Goal: a shear modulus of 48.62 GPa, with a tolerance of 3.00 GPa. Candidates: 12 crystals that contain barium. Method: PBEsol in the unnamed plane-wave code, one crystal per run.

Earlier calculations give the formation energy of each candidate:

```
candidate,structure,formation energy (eV/atom)
BaSrHfSnO6,P4/nmm,-2.85
Ba2Cu3O5,Cmmm,-1.47
Ba4ZrHf2TiO12,I4/mmm,-3.36
BaSr2Pt3Sb3,R32,-0.92
Ba2TiTaO6,Fm-3m,-3.16
Ba2TiPbO6,Amm2,-2.47
Ba3Zr2TiO9,P-3m1,-3.33
BaAl3Cu,I4mm,-0.23
Ba2SrCaLi4Bi4,C2/m,-0.87
Ba3Ti2SnO9,P-3m1,-2.92
BaSrRh4Ge4,C2/m,-0.78
Ba2TaBiO6,C2/m,-2.62
```

Earlier results for crystals that contain barium show that a higher formation energy mostly goes with a lower shear modulus. This guides the choice.

1. Starting with BaSr2Pt3Sb3 gives 26.46 GPa.
2. The last result is below the target, so the search moves to a lower formation energy. Ba2Cu3O5, with -1.47 eV/atom, gives 47.04 GPa.

Done in two runs: this crystal is the one that was looked for.